The question is which of 8 films with (110) faces that contain silver has a work function of 2.6 eV, within 0.1 eV. Candidates were calculated one after another with PBE using CP2K 2026.2. Earlier calculations have provided the mean nearest-neighbour distance for each candidate. These values are given below.

| candidate | crystal structure | film | mean nearest-neighbour distance (Å) |
|---|---|---|---|
| Sr2ZnAg3(110) | – | 8 Å, Zn at the surface | 2.922 |
| Sr2AlAg3(110) | – | 8 Å, Al at the surface | 2.858 |
| Sr2LiAg3(110) | – | 8 Å, Li at the surface | 2.963 |
| SrAg2(110) | – | 8 Å, Ag at the surface | 2.964 |
| ScAg(110) | CsCl type | 12.0 Å | 2.915 |
| Zr4CuAgPt2(110) | – | 9 Å, Ag at the surface | 2.812 |
| AgMo(110) | – | 9 Å, Ag at the surface | 2.682 |
| MgSc6Al3Ag2(110) | – | 7 Å, Ag at the surface | 2.913 |

In the search, use was made of the tendency, seen in earlier results for films with (110) faces that contain silver, of a larger mean nearest-neighbour distance to go mostly with a smaller work function. The search was begun with Sr2AlAg3(110), for which 3.3 eV was obtained. The target having been exceeded, Sr2LiAg3(110) was chosen for its larger mean nearest-neighbour distance of 2.963 Å. Its calculation gave 2.6 eV. The search was accordingly concluded, this crystal being the one that was looked for.